The task is to find the biaxial strain in the (010) plane at which NbVO4 (Cmmm) has a maximum atomic spin moment of 1.516 μB, to within 0.009 μB. The calculations use PBEsol in SIESTA. For this question, results exist at 0, +1, +2 and +3 % only.

At 0 %, the starting point, the result is 1.448 μB. Run one used an extreme setting and fell short of the target. With only one direction left to try, +2 % came next and gave 1.535 μB. The target lies between the results at 0 % and +2 %, so the next run is at +1 %, between the two. It gives 1.492 μB. Between +1 % and +2 %, two adjacent settings, the computed value passes 1.516 μB, but neither result is within the tolerance. +2 % is the closer one, with 1.535 μB. Interpolating linearly, the target would be reached at about +1.6 %.